Searching among crystals that contain tin for a crystal with a set estimated Vickers hardness

I search 12 crystals that contain tin for an estimated Vickers hardness of 11.71 GPa, within 0.30 GPa, calculating each candidate in turn with PET-OMAD-S in UPET 0.3.1.

Earlier calculations provide the bulk modulus for all candidates, as follows.

| candidate | structure | bulk modulus (GPa) |
|---|---|---|
| SiGe4Sn | I-4m2 | 61.1 |
| Si3Ge3Sn4 | Imm2 | 56.7 |
| Si7Sn | P-4m2 | 78.9 |
| Si7SnC8 | Pm | 201.0 |
| SiGe4Sn3 | P-43m | 54.4 |
| Si5Sn3 | P-43m | 64.0 |
| SiSn7 | P-43m | 43.5 |
| SiGe2Sn3 | Imm2 | 52.0 |
| Si9Ge2Sn | Cm | 77.8 |
| Ge9Sn | Cm | 59.5 |
| Si2GeSn3 | I-4m2 | 55.8 |
| Si7Sn | Amm2 | 78.8 |

In earlier results for crystals that contain tin, the estimated Vickers hardness was mostly higher when the bulk modulus was higher. This guides the search.

My first run is for SiSn7, and the result is 2.67 GPa. Too low, so I move to a higher bulk modulus and pick Si7Sn (P-4m2) (78.9 GPa). The result is 6.01 GPa. Below the target. A crystal with a higher bulk modulus comes next, Si7SnC8 with 201.0 GPa, giving 23.05 GPa. After three runs, I stopped the search at this point. The results so far and the rule guiding the search place the wanted crystal at a bulk modulus between 78.9 GPa and 201.0 GPa, yet none of the candidates I have not tried falls in that interval. The closest result was that of Si7Sn (P-4m2), at 6.01 GPa.